A screen of crystals of three elements for a chosen effective hole mass

The target is an effective hole mass of 0.611 mₑ, within 0.060 mₑ, and the candidates are 13 crystals of three elements. Calculations with LDA in GPAW are run for one candidate after another. The crystal structures used here were relaxed beforehand with PBE. The following table gives the minimum direct gap of the candidates, as obtained in earlier calculations.

```
candidate         minimum direct gap (eV)
AlGa2N3 (P3m1)                       2.32
RbLi3O2 (P-3m1)                      1.86
ZnSnO3 (R32)                         1.04
Al2GaP3 (Cc)                         1.85
Ga8As3P5 (Pm)                        0.76
PbClF (P4/nmm)                       3.17
ScInN2 (R-3m)                        2.29
Si3SnO8 (Immm)                       2.99
ScInN2 (P3m1)                        0.82
Si3Ge3N8 (Pm)                        3.15
GaIn2P3 (C222_1)                     0.52
Pb2TeS (Pm)                          0.52
TiGeO3 (Amm2)                        2.35
```

For crystals of three elements, earlier results indicate that the effective hole mass is mostly larger where the minimum direct gap is larger. The search uses this to decide which candidate to try. The search begins with GaIn2P3, which gives 0.174 mₑ. Since the value is too low, a candidate with a larger minimum direct gap is chosen next. This is ScInN2 (P3m1), whose minimum direct gap is 0.82 eV, and its result is 0.603 mₑ. With this result inside the tolerance, the crystal is identified, and the workflow stops after two runs.